Our question is which of 16 crystals of four elements has a minimum direct gap of 1.50 eV, allowing a tolerance of 0.09 eV. We calculate the minimum direct gap with PBE in VASP, one candidate after another. The formation energy of each candidate is already known from earlier calculations, and the table below lists it.

| candidate | structure | formation energy (eV/atom) |
|---|---|---|
| LuY2ClO4 | P4/mmm | −3.27 |
| CdPbTeSe | Pmm2 | −0.39 |
| Cs3SbAsBr9 | P3m1 | −1.25 |
| Ba2Hf2SO5 | Pmmm | −2.97 |
| CaAlSiH | P3m1 | −0.40 |
| Pb4TeSe2S | R3m | −0.51 |
| ScTaPb2S6 | C2/m | −0.94 |
| Zn2Cd2HgS5 | Cm | −0.58 |
| Sr2MgWO6 | I4/m | −2.77 |
| AlIn3SbP3 | Pmm2 | −0.24 |
| CsRbSnI6 | F-43m | −1.02 |
| BeAl2P2S | P-6m2 | −0.31 |
| ScGaSnO5 | P2/m | −2.31 |
| NaMn2InSe4 | I-42m | −0.63 |
| LiHf2BiO6 | P4/mmm | −2.56 |
| Mg3TeSeS | P3m1 | −1.14 |

Earlier results for crystals of four elements show that those with a higher formation energy mostly have a smaller minimum direct gap, and we can use this to guide our choice.

The first candidate is LuY2ClO4, and the calculation gives a minimum direct gap of 2.21 eV. This is too high, so we next try a crystal with a higher formation energy: LiHf2BiO6, whose formation energy is −2.56 eV/atom. It gives 2.57 eV. The rule of thumb did not work for LiHf2BiO6, whose result lies further from the target. The formation energy is evidently not the whole story, and we keep searching. To bring the value down toward the target, we pick a crystal with a higher formation energy, namely Cs3SbAsBr9 with −1.25 eV/atom. It yields 2.03 eV. To bring the value down toward the target, we pick a crystal with a higher formation energy, namely Zn2Cd2HgS5 with −0.58 eV/atom. It yields 0.87 eV. Estimate by straight line: formation energy ≈ −0.94 eV/atom. Next ScTaPb2S6 (−0.94 eV/atom): 0.73 eV. For ScTaPb2S6 the rule of thumb fails, since the value moved away from the target. We keep in mind that the formation energy is not all that counts and continue. To bring the value up toward the target, we pick a crystal with a lower formation energy, namely Mg3TeSeS with −1.14 eV/atom. It yields 1.45 eV. So this is the crystal we were looking for, with a result close enough to 1.50 eV. The search took six runs.